The task is to find the share of Lu replaced by Ti at which LuN (rock salt) has a heat capacity at 300 K of 22.1 J/(K·mol of atoms). A result within 0.2 J/(K·mol of atoms) counts. We use PET-OMAD-S in UPET. The answer must come from the settings we can actually run. Those are 0, 50, 75 and 100 %, and only those.

Run one, at 100 %, gives 18.4 J/(K·mol of atoms). The first run sat at the edge of the available settings. Its result was too low, so every remaining candidate lies on one side. We try 50 % and get 20.5 J/(K·mol of atoms).

A linear estimate gives about 12 %. We pick 0 %, the closest available setting. The run gives 22.0 J/(K·mol of atoms). This is close enough to the target of 22.1 J/(K·mol of atoms). We stop here.